We searched among 12 crystals of space group R3m for one with a volume per atom of 14.01 Å³, within 0.90 Å³, calculating the volume per atom with LAK in VASP 6.6.1 for one candidate at a time. The table below gives the known mean atomic mass for every candidate.

| candidate | mean atomic mass (u) |
|---|---|
| GaInSbAs | 95.31 |
| AlGa2InSb4 | 96.04 |
| MgHgTeSe | 107.87 |
| NaSiNO | 20.27 |
| Al2AsP | 39.96 |
| ZnCdTe2 | 108.25 |
| GeSiC2 | 31.18 |
| Ti6VC2N5 | 30.87 |
| SrZrO3 | 45.37 |
| TaVCN | 64.48 |
| VWCS | 69.71 |
| KNbO3 | 36.00 |

Earlier results for crystals of space group R3m link a higher mean atomic mass to a larger volume per atom in most cases, and this tendency served as a guide in choosing among them.

We began with AlGa2InSb4, for which the calculation yields 32.44 Å³.

The value exceeds the target, and we therefore selected KNbO3, whose mean atomic mass of 36.00 u is lower. Its calculation gives 13.38 Å³.

Its value matches the target of 14.01 Å³ within the tolerance, so this is the crystal that was sought.